Search over biaxial strain in the (0001) plane for a set minimum optical phonon frequency of MgZnO2 (R3m)

Question: at which biaxial strain in the (0001) plane does the minimum optical phonon frequency of MgZnO2 (R3m) reach 121.67 cm⁻¹, within 1.00 cm⁻¹? Calculations with PBEsol in VASP are used to find out. We can set up runs at -2.4, -1.2, 0, +1.2 and +2.4 % and at no other setting.

The first setting tried is 0 %, which gives 117.12 cm⁻¹. The value is below the target. To learn the direction, +2.4 % is tried next and gives 124.59 cm⁻¹. Straight-line estimate: +1.5 %. The run at +1.2 %, nearest to it, yields 122.03 cm⁻¹. Close enough to 121.67 cm⁻¹. Stopped after three runs.